Target: a minimum direct gap of 1.09 eV, within 0.06 eV, among 8 crystals of space group Pmm2 that contain oxygen. Each candidate is calculated in turn with PBEsol in SIESTA. The table lists the formation energy of the candidates, taken from earlier calculations.

```
candidate  formation energy (eV/atom)
Ba2HfTiO6                      -3.465
HfSnPb2O6                      -2.064
Ba2TiSnO6                      -2.830
Zr2InAuO6                      -2.211
W3MoO12                        -2.155
Sr2HfTiO6                      -3.441
Ba2LaNbO6                      -3.168
Zr4SeO7                        -3.220
```

In crystals of space group Pmm2 that contain oxygen, earlier results link a higher formation energy mostly to a smaller minimum direct gap. This trend guides which candidate comes next.

We start with W3MoO12, which gives 0.20 eV.

To raise the result, Ba2TiSnO6 is chosen for its lower formation energy of -2.830 eV/atom. It gives 2.17 eV.

The value is above the target. A candidate with a higher formation energy, Zr2InAuO6 at -2.211 eV/atom, gives 1.07 eV.

With the target of 1.09 eV met within tolerance, this crystal ends the search. In total, three runs were made.